## A target product of resistivity and mean free path among crystals of space group R3m

We searched 10 crystals of space group R3m for one with a product of resistivity and mean free path of 52.38 ×10⁻¹⁶ Ω m², within 2.00 ×10⁻¹⁶ Ω m², computing the product of resistivity and mean free path of each candidate in turn with PBE in VASP 6.6.1. From earlier calculations, the candidates have the following values of volume per atom.

```
candidate  volume per atom (Å³)
Al2NiAg                    15.1
ZrTiC                      15.2
Al2CoCu                    13.5
InBSbN                     17.8
Ga2AsN                     17.4
Ga2Cu2Pt                   14.6
TiCrCN                      9.3
Co2Cu2Pt                   12.6
ZrCrCN                     10.8
TiAl2Cu                    15.4
```

For crystals of space group R3m, earlier results show a larger product of resistivity and mean free path mostly where the volume per atom is larger, so this trend guides the search. The first candidate is Al2CoCu, whose product of resistivity and mean free path comes out as 9.41 ×10⁻¹⁶ Ω m². The value is below the target, and the next candidate therefore has a larger volume per atom. For InBSbN, with 17.8 Å³, the result is 51.52 ×10⁻¹⁶ Ω m². The target, 52.38 ×10⁻¹⁶ Ω m², is thus matched within the tolerance, and the search ends with this crystal after two runs.